### Pressure as a means of setting the density of AuBiH4 (Cmmm)

This study identifies, by calculation, the pressure required for the density of AuBiH4 (Cmmm) to equal 9.7 g/cm³ within 0.1 g/cm³. All runs use PBE+D3(BJ) as implemented in VASP 6.6.1. The search is restricted to the discrete settings 0, 3, 4.5 and 6 GPa.

Starting at 4.5 GPa, we obtain 9.9 g/cm³. The present value is too high. Because pressure raises the density, the appropriate next setting is 0 GPa, and this yields 9.0 g/cm³.

A linear estimate from the two latest runs gives approximately 3.5 GPa. Running at the nearest available setting, 3 GPa, yields 9.7 g/cm³. This value meets the target within the tolerance, and no further calculations are required.